The aim is to find which of 10 crystals that contain calcium has a formation energy of -0.935 eV/atom, within 0.100 eV/atom. The formation energy is calculated with r2SCAN in the unnamed plane-wave code, one candidate at a time. For each candidate, the mean nearest-neighbour distance has been computed before. The following table lists these values.

| candidate | mean nearest-neighbour distance (Å) |
|---|---|
| Ca6SiSnN2 (Fm-3m) | 2.6181 |
| BaCaTi2O6 (P4/mmm) | 2.1034 |
| BaCaHfTiO6 (F-43m) | 2.1491 |
| Ca3Ag3SbAs2 (P-62m) | 2.8785 |
| SrCa2 (C2/c) | 4.0203 |
| Ba2CaSn3O9 (P-3m1) | 2.2084 |
| SrCaZr2O6 (P4/mmm) | 2.2298 |
| CaWS4 (I4_1/a) | 2.3244 |
| SrCaHfSnO6 (Pmmm) | 2.1959 |
| Ca2TiRuO6 (I4/m) | 2.0417 |

Previous work on crystals that contain calcium indicates that a larger mean nearest-neighbour distance usually accompanies a higher formation energy. This relation helps decide which candidate to try next.

1. For SrCa2, the first candidate, the result is 0.014 eV/atom.
2. To bring the value down toward the target, we move to a smaller mean nearest-neighbour distance with Ca3Ag3SbAs2, whose mean nearest-neighbour distance is 2.8785 Å. Its result is -0.876 eV/atom.

Its result matches the target of -0.935 eV/atom within the tolerance, so the search stops after two runs with this crystal.